Problem: determine the biaxial strain in the (001) plane that gives Ni3RuSiGe3 (Pm) an in-plane stress of 5.19 GPa ± 0.60 GPa. Method: PBE, as run in SIESTA. Calculations are available only at the following settings: -2.4, -1.2, +1.2 and +2.4 %.

We begin at +1.2 %, which yields 3.00 GPa. The value so far is too low. Since more stretching needs more tensile stress, the next setting is +2.4 %, which gives 5.34 GPa.

This agrees with the target of 5.19 GPa to within the tolerance, which ends the search after two runs. By interpolation, 5.19 GPa itself corresponds to about +2.32 %.